Screening of crystals that contain selenium for a prescribed density

This search determines which of 15 crystals that contain selenium reaches a density of 7.592 g/cm³ within 0.200 g/cm³. The density is obtained with PET-OMat-S in UPET, for one candidate per run.

For guidance, the previously known mean atomic mass of each candidate is listed.

```
candidate     structure  mean atomic mass (u)
Mg5Cd2Se7          Immm                    64
MgZn5Se2S4         P3m1                    53
FeSe           wurtzite                    67
Ag2HgSnSe2S2       Amm2                    95
TlSe          CsCl type                   142
Zn5Se2S3             C2                    58
GaInCu2Se4          I-4                    78
Pb10TeSeS8          P-1                   127
Cd8Te3Se4S         P3m1                   102
CdHgSeS             R3m                   106
Pb5Te4Se         I4/mmm                   163
NaLiSe2            P3m1                    47
Hg2SeS             P3m1                   128
Cd5TeSe4          I-4m2                   101
Zn3CdSe4             Cm                    78
```

Earlier results for crystals that contain selenium show that those with a higher mean atomic mass mostly have a higher density. This guides the choice of candidates.

Starting with Pb5Te4Se, the calculation yields a density of 7.841 g/cm³.

Since the value exceeds the target, the search moves to a lower mean atomic mass. TlSe, at 142 u, gives 8.822 g/cm³.

The value for TlSe deviates from the trend expected from its mean atomic mass. Factors other than mean atomic mass evidently contribute. The search goes on. Since the value exceeds the target, the search moves to a lower mean atomic mass. CdHgSeS, at 106 u, gives 6.192 g/cm³.

A straight line through the last two results puts the target at a mean atomic mass of about 125 u. Of the remaining candidates, Pb10TeSeS8 (127 u) comes nearest. It gives 7.478 g/cm³.

The search is complete: the crystal sought has been identified after four runs.